Search among crystals that contain antimony for a given Young's modulus

This experiment searches 13 crystals that contain antimony for a Young's modulus of 85.75 GPa, with a tolerance of 2.00 GPa. The Young's modulus of each candidate is obtained separately with PET-OMat-S in UPET.

For each candidate, the mean nearest-neighbour distance is already available from previous calculations, as follows.

| candidate | structure | mean nearest-neighbour distance (Å) |
|---|---|---|
| Ca3Ag2AuSb2P | Pm | 2.85 |
| Li2Ag2Sn2Sb3As | Fmm2 | 2.72 |
| Al3Ga4InSbAs7 | Pm | 2.50 |
| SrCaMg4Sb4 | P2/m | 2.97 |
| AlB2Sb3 | I-4m2 | 2.39 |
| ZnGeSbP | I2_12_12_1 | 2.47 |
| In3Au12Sb | Fmm2 | 2.95 |
| Mn2NiAuSb2 | R3m | 2.59 |
| GaAlSb2 | P-4m2 | 2.69 |
| MnFeSb | P-62m | 2.59 |
| Ga2Pt3Sb2 | C2/m | 2.59 |
| AlGaInSbAs2 | Pmn2_1 | 2.57 |
| Ga2In2SbAs2P | Pmm2 | 2.54 |

For crystals that contain antimony, previous results show that the Young's modulus is mostly lower where the mean nearest-neighbour distance is larger. The next candidate is chosen with this in mind.

SrCaMg4Sb4 is calculated first, giving a Young's modulus of 60.81 GPa. Too low. Moving to a smaller mean nearest-neighbour distance, the search takes GaAlSb2, whose mean nearest-neighbour distance is 2.69 Å, and obtains 73.68 GPa. Below target. Next: AlGaInSbAs2, smaller mean nearest-neighbour distance (2.57 Å). Result: 73.71 GPa. Since the value lies below the target, ZnGeSbP is chosen for its smaller mean nearest-neighbour distance of 2.47 Å. Its result is 76.00 GPa. The result falls short of the target. The next candidate therefore has a smaller mean nearest-neighbour distance: AlB2Sb3 (2.39 Å), which gives 85.87 GPa. This is the crystal that was sought, and the search ends.